Which of 11 crystals of two elements has a minimum direct gap of 4.5 eV, within 0.1 eV? The minimum direct gap is calculated for one candidate at a time with PBE0+D3(BJ) in the unnamed code. Before these calculations, each structure had been relaxed with PBEsol. The mean atomic mass is available for all candidates before the search. The list follows.

```
candidate	structure	mean atomic mass (u)
MgH2	Pa-3	8.77
AgBr	wurtzite	93.89
Nb2O5	P2/m	37.97
InAs	wurtzite	94.87
AlN	rock salt	20.49
MgH2	rutile	8.77
Cu2O	Pn-3m	47.70
Nb2O5	Cmmm	37.97
Nb2O5	Pmmn	37.97
MgH2	Imma	8.77
Nb2O5	I4/mmm	37.97
```

Earlier data on crystals of two elements link the mean atomic mass to the minimum direct gap. A higher mean atomic mass there mostly means a smaller minimum direct gap. This directs the search.

The first candidate is MgH2 (Imma). Its minimum direct gap comes out at 4.8 eV. Above the target. The search turns to AlN, whose mean atomic mass is 20.49 u, a higher value. Its result is 7.9 eV. The result for AlN moved away from the target, against the rule of thumb. The mean atomic mass is not all that counts. Since the value is too high, I choose a crystal with a higher mean atomic mass, namely AgBr at 93.89 u. Its result is 3.1 eV. The value falls short. Moving to a lower mean atomic mass, the next candidate is Cu2O (47.70 u). It gives 2.9 eV. The run for Cu2O went the wrong way. The mean atomic mass evidently does not settle the outcome by itself. We need a higher value and turn to Nb2O5 (P2/m), with a lower mean atomic mass of 37.97 u. It returns 4.6 eV. This crystal is the one sought. The search ends.